My aim was to find a crystal among 10 films with (010) faces with an ionisation energy of 6.39 eV, allowing a deviation of 0.10 eV. Each candidate was calculated separately with r2SCAN in VASP. I started from earlier calculations of the mean nearest-neighbour distance, which I collected for all candidates in this table:

| candidate | crystal structure | film | mean nearest-neighbour distance (Å) |
|---|---|---|---|
| SiGeO4(010) | Cmmm | 6.1 Å | 1.7711 |
| TaNbO5(010) | P2_1/m | 5.7 Å | 1.8688 |
| NbVO5(010) | Cm | 5.6 Å | 1.7405 |
| Ga3As2P(010) | Imm2 | 5.9 Å | 2.3918 |
| HfO2(010) | P2_1/c | 10.3 Å | 2.0191 |
| Sr3P4(010) | Fdd2 | 8.6 Å | 2.5800 |
| ScAlN2(010) | Cm | 15.2 Å | 1.9128 |
| HfTiS4(010) | Pc | 6.2 Å | 2.3495 |
| Li2TiO3(010) | C2/c | 4.3 Å | 1.9010 |
| Al3AsPN(010) | Imm2 | 3.7 Å | 2.0754 |

Among films with (010) faces, a larger mean nearest-neighbour distance mostly goes with a lower ionisation energy, according to earlier results. This helped me decide which candidate to try.

1. The first candidate I calculated was SiGeO4(010), and its ionisation energy came out as 8.34 eV.
2. To bring the result down, I went to HfO2(010), which has a larger mean nearest-neighbour distance (2.0191 Å). Its result was 3.77 eV.
3. Using the last two results for a linear estimate, I expected the target at a mean nearest-neighbour distance of about 1.8769 Å. Among the remaining crystals, TaNbO5(010) with 1.8688 Å was the nearest, and its result was 6.44 eV.

So this is the crystal I was searching for, and I stopped at this point.